The aim was to find the thickness of a film with (110) faces at which LiCl (rock salt) attained a band gap of 5.255 eV within 0.010 eV. Calculations were performed with WC in FLEUR. The calculations were carried out on structures relaxed with PBEsol. Only the settings 5.4, 9, 12.6 and 16.1 Å were available for the calculations.

The search began at 9 Å, which gave 5.151 eV.

The first value was too low. To find the direction of change, a run at 5.4 Å was added, yielding 4.742 eV.

Reversing the direction of the last step, a run at 12.6 Å gave 5.257 eV.

The result was accordingly accepted as matching the target of 5.255 eV, and the search was stopped.

The following table records every run described above, in chronological order.

```
thickness (Å)	band gap (eV)
9	5.151
5.4	4.742
12.6	5.257
```